# Sr2ZrRuO6 (P4/mmm): mean nearest-neighbour distance controlled by pressure

We sought the pressure at which the mean nearest-neighbour distance of Sr2ZrRuO6 (P4/mmm) reaches 2.173 Å within 0.003 Å, using MACE-MPA-0 calculations in MACE. Calculations are available only at the following settings: 0, 4, 8 and 16 GPa.

The first run, at 0 GPa, gives 2.182 Å. It is known that pressure usually brings the atoms closer together. As the value so far was too high, the search moved to 4 GPa, where the result was 2.167 Å. Neither 0 GPa nor 4 GPa, although adjacent and bracketing the target of 2.173 Å, yields a result within the tolerance. The closest is obtained with 4 GPa, at 2.167 Å. A linear estimate between the two results gives about 2.4 GPa for the point at which the target would be met.